# Finding a crystal of chosen ionisation energy among films with (110) faces

Calculations with r2SCAN in GPAW are run on one candidate at a time to find which of 12 films with (110) faces has an ionisation energy of 6.138 eV, within 0.100 eV. Each structure had first been relaxed with PBEsol.

Below is the band gap of each candidate, taken from earlier calculations.

| candidate | crystal structure | film | band gap (eV) |
|---|---|---|---|
| YScN2(110) | P4/mmm | 11.7 Å | 0.386 |
| In2Tl3I5(110) | – | 15 Å, In at the surface | 1.207 |
| Cs2Ga2Br3Cl3(110) | Fmm2 | 11.3 Å | 1.078 |
| InN(110) | zinc blende | 7.1 Å | 0.815 |
| GaN(110) | zinc blende | 7.9 Å | 2.024 |
| AlAs(110) | zinc blende | 16.1 Å | 1.314 |
| Hf3Sn3Te2S10(110) | – | 8 Å, Te at the surface | 0.523 |
| HfC(110) | zinc blende | 7.1 Å | 0.538 |
| AgGaS2(110) | I-42d | 10.0 Å | 2.096 |
| In2SbAs(110) | – | 9 Å, Sb at the surface | 0.898 |
| ZnTe(110) | zinc blende | 17.2 Å | 2.187 |
| Ga2BiSb(110) | – | 9 Å, Sb at the surface | 0.472 |

Earlier results suggest that, within films with (110) faces, the ionisation energy is mostly higher where the band gap is larger. This informs the next choice.

1. Starting with AlAs(110), the calculated ionisation energy is 5.636 eV.
2. Below target. Next is GaN(110), whose band gap is larger, at 2.024 eV. It returns 6.029 eV.
3. Too low, so the search moves to a larger band gap and takes AgGaS2(110), with 2.096 eV. The result is 6.175 eV.

The result is close enough to the target, and the search among crystals stops here.